The question is which of 14 crystals of three elements comes within 0.70 Å³ of a volume per atom of 13.95 Å³. Calculations with MACE-MPA-0 in MACE check one candidate at a time. Already known for each candidate is the mean atomic mass, listed here:

```
candidate          mean atomic mass (u)
ScTiN2 (P4/mmm)                      30
LaAlO3 (P2_1/m)                      43
LiIn2Rh (Heusler)                    85
CuAu3Sn4 (C2/m)                     141
SrTiO3 (R3c)                         37
Ca2TeSe (P4mm)                       72
GdCdHg (P6_3/mmc)                   157
Nb6As5P (P-62m)                      80
SrPbO3 (P3m1)                        69
Li2PbO2 (C2/c)                       51
Li2LuMg (Heusler)                    53
MgSnP (P4/nmm)                       58
In2Fe4Co (R-3m)                      73
GeSn2Te3 (P-3m1)                    115
```

The choice follows a trend seen in earlier results for crystals of three elements. Those with a higher mean atomic mass mostly have a larger volume per atom.

1. The candidate Ca2TeSe goes first and gives 29.76 Å³.
2. The result exceeds the target. We move to a lower mean atomic mass and pick ScTiN2 (30 u), which gives 10.49 Å³.
3. A straight line through the last two results puts the target at a mean atomic mass of about 38 u. Of the remaining candidates, SrTiO3 comes closest (37 u) and gives 12.37 Å³.
4. The result stays under the target. The next candidate, LaAlO3, has a higher mean atomic mass (43 u) and gives 14.37 Å³.

The value falls within the tolerance, which makes this the crystal the search looks for.